**Adjustment of the strain normal to the plane of Ni4B3 (C2/c) by variation of biaxial strain in the (001) plane**

For Ni4B3 (C2/c), the biaxial strain in the (001) plane was sought at which the strain normal to the plane equals -2.044 % to within 0.200 %, using MACE with MACE-MPA-0. Only the settings -2, -1, +1 and +2 % can be used for the runs.

The first run, at +1 %, gave -1.037 %.

As the result is too high and a crystal that is stretched in a plane usually gets thinner across it, the search was moved accordingly. With +2 %, -2.016 % was obtained.

The target of -2.044 % is thereby met within the tolerance, and the search was stopped.